We sought, among 10 crystals of space group C2/m that contain tin, a crystal with a formation energy of −0.5353 eV/atom to within 0.0700 eV/atom. Candidates were calculated one after another with PBE using VASP 6.6.1. For each candidate, the volume per atom is already available from earlier calculations and is given in the table below.

```
candidate      volume per atom (Å³)
La2Al2Au6SiSn                 20.92
Mg2SiSn2O8                    11.74
SnPb5Se2S4                    27.72
TiSiSn2O8                     10.91
HfSiSn2O8                     11.37
Sr2SnPbO6                     14.64
ZrSiSn2O8                     11.45
MgZn2SnO4                     12.28
Ga4SnO8                       12.08
Ca2SnTeO6                     13.79
```

The choice of candidates was guided by earlier results for crystals of space group C2/m that contain tin, in which a larger volume per atom mostly goes with a higher formation energy. The calculation for ZrSiSn2O8, taken first, gives −2.2421 eV/atom. Since the result is too low, SnPb5Se2S4, whose volume per atom is larger at 27.72 Å³, was calculated next, giving −0.5209 eV/atom. With the tolerance met, this crystal is identified as the one sought.